Which of 13 crystals that contain sulfur has an elastic constant C11 of 53 GPa, within 5 GPa? The elastic constant C11 is calculated for one candidate at a time. The calculations use SevenNet-l3i5 in SevenNet. The table below shows the formation energy for each candidate. These values come from earlier calculations.

```
candidate           structure  formation energy (eV/atom)
Sr2Li2SeSF2              P4mm                      -2.501
K2TaNbS6               P4/mmm                      -0.958
LaFeS3       cubic perovskite                      -1.034
Zn3Cd2Se2S3               R3m                      -0.695
Sn3Te2S                 P-3m1                      -0.320
Zn6TeS5                  P3m1                      -0.717
NaLiS2               P6_3/mmc                      -0.817
Ti2S2O                  P-6m2                      -1.861
Cd5Te2SeS2                R3m                      -0.541
Al3GaS6                   R-3                      -0.896
RbLaZr2S6              P4/mmm                      -1.571
Sn2SeS3                  R-3m                      -0.358
Li2NbBiS6                 R-3                      -0.582
```

Among crystals that contain sulfur, a higher formation energy mostly goes with a lower elastic constant C11. Earlier results show this. We use it to pick the next candidate.

The first candidate is Zn3Cd2Se2S3. Its elastic constant C11 comes out at 81 GPa. The value is too high. The next crystal, Sn2SeS3, has a higher formation energy: -0.358 eV/atom. It gives 56 GPa. This crystal meets the target of 53 GPa. The search is complete.